## Crystals of space group Pa-3 with a specified formation energy

Among 15 crystals of space group Pa-3, a crystal is sought whose formation energy is -0.367 eV/atom ± 0.060 eV/atom. Candidates are calculated one by one with PBE in VASP. The mean nearest-neighbour distance of each candidate is known from earlier calculations and is listed below.

| candidate | mean nearest-neighbour distance (Å) |
|---|---|
| SnTe2O6 | 1.92 |
| MgF2 | 2.04 |
| PdAs2 | 2.48 |
| SnO2 | 2.11 |
| PdSb2 | 2.72 |
| GeO2 | 1.95 |
| RuO2 | 1.99 |
| SnSe2O6 | 1.78 |
| IrO2 | 2.02 |
| FeTe2 | 2.59 |
| MnTe2 | 2.75 |
| GaHO2 | 1.41 |
| AgAs2 | 2.52 |
| PtP2 | 2.27 |
| CoSb2 | 2.58 |

For crystals of space group Pa-3, earlier results indicate that the formation energy is mostly higher where the mean nearest-neighbour distance is larger. The search uses this as a guide.

1. Run 1: PtP2, -0.716 eV/atom.
2. Since the value lies below the target, PdAs2 is chosen for its larger mean nearest-neighbour distance of 2.48 Å. It yields -0.319 eV/atom.

With this result the crystal matches the target of -0.367 eV/atom within the tolerance, and the search stops.